Which of these 9 crystals of four elements has a transverse speed of sound of 3.9 km/s, within 0.1 km/s? The transverse speed of sound is calculated with BEEF-vdW in VASP 6.6.1, one candidate at a time. Here is the mean nearest-neighbour distance for each candidate, taken from earlier calculations.

| candidate | structure | mean nearest-neighbour distance (Å) |
|---|---|---|
| CaBiAsO6 | P312 | 1.9765 |
| InCuSeS | Pm | 2.4235 |
| NbAlPb2O6 | Fm-3m | 2.1299 |
| TiZn2GeO6 | R3 | 1.9176 |
| AgHgSCl | Pmma | 2.5477 |
| InTlAg2S4 | I-4 | 2.5523 |
| InCuSeS | Pmm2 | 2.4356 |
| BaYSe2F | P4/mmm | 2.7237 |
| Al2CuAgTe4 | I-4 | 2.6796 |

Since earlier results for crystals of four elements show a larger mean nearest-neighbour distance mostly going with a lower transverse speed of sound, the search follows that pattern when choosing candidates.

1. The search begins with Al2CuAgTe4, at 1.9 km/s.
2. The result is below the target, so the next candidate should have a smaller mean nearest-neighbour distance. CaBiAsO6, with 1.9765 Å, comes out at 2.9 km/s.
3. That is too low, so next comes a crystal with a smaller mean nearest-neighbour distance: TiZn2GeO6, at 1.9176 Å. It gives 3.9 km/s.

This is the crystal the search was after, found after three runs.